This section describes a search for the pressure that brings the minimum direct gap of ZrSiS4 (I4_1/amd) to 2.998 eV, with a tolerance of 0.007 eV. All runs use evGW0@r2SCAN in VASP. The geometries are those obtained from an earlier relaxation with HSE06. No setting other than 0, 1, 2 and 4 GPa can be used in a run.

A first calculation at 0 GPa yields 2.935 eV. The first run was made at the extreme setting of the range, and the value obtained there was too low. Only settings on one side remain, so 2 GPa is run next. It gives 3.001 eV. With this result inside the tolerance, the search is complete after two runs.